**Selecting a crystal by its minimum direct gap from among crystals that contain cadmium**

Which of 10 crystals that contain cadmium has a minimum direct gap of 4.506 eV, within 0.200 eV? The minimum direct gap is calculated for one candidate at a time, with AM05 in Elk. All structures were first relaxed with PBEsol, and the calculations were then performed on them.

The mean atomic mass is already known for each candidate and is listed below.

| candidate | structure | mean atomic mass (u) |
|---|---|---|
| CdS | zinc blende | 72.2 |
| Cd2PbSe3 | I-4m2 | 111.5 |
| CdS | wurtzite | 72.2 |
| ZnCdTe2 | P-4m2 | 108.2 |
| CsCdF3 | cubic perovskite | 60.5 |
| RbCdF3 | cubic perovskite | 51.0 |
| KCdF3 | cubic perovskite | 41.7 |
| ZnCd2Se3 | I-4m2 | 87.9 |
| CdTe | zinc blende | 120.0 |
| Cd2TeSe | P-4m2 | 107.8 |

The choice is guided by earlier results for crystals that contain cadmium, which show that those with a higher mean atomic mass mostly have a smaller minimum direct gap.

Starting with Cd2TeSe, the minimum direct gap is found to be 0.492 eV. Too low. We move to a lower mean atomic mass and take KCdF3, whose mean atomic mass is 41.7 u. The result is 4.794 eV. From the last two results, a linear estimate places the target near a mean atomic mass of 46.1 u. RbCdF3, with 51.0 u, is the nearest candidate left and gives 4.702 eV. Since this is within the tolerance, this crystal is the one that was looked for.